**Sr2MgTeO6 (P4/mmm): pressure needed for a given lattice parameter a**

Target: a lattice parameter a of 3.9207 Å (within 0.0030 Å) for Sr2MgTeO6 (P4/mmm). The pressure is varied and each setting is calculated with LDA in VASP 6.6.1. The answer is limited to the computed settings, which are 0, 2, 4 and 6 GPa.

The search begins at 0 GPa with a result of 3.9266 Å. The last result is too high. As pressure usually shortens the lattice parameters, the next candidate is 4 GPa, whose run gives 3.8984 Å. Runs at 0 GPa and 4 GPa bracket the target. A run at 2 GPa gives 3.9123 Å. The search ends without a setting that satisfies the tolerance. The results for the neighbours 0 GPa and 2 GPa lie on either side of 3.9207 Å. The better of the two is 0 GPa, at 3.9266 Å. Linear interpolation between them suggests a setting of about 0.8 GPa.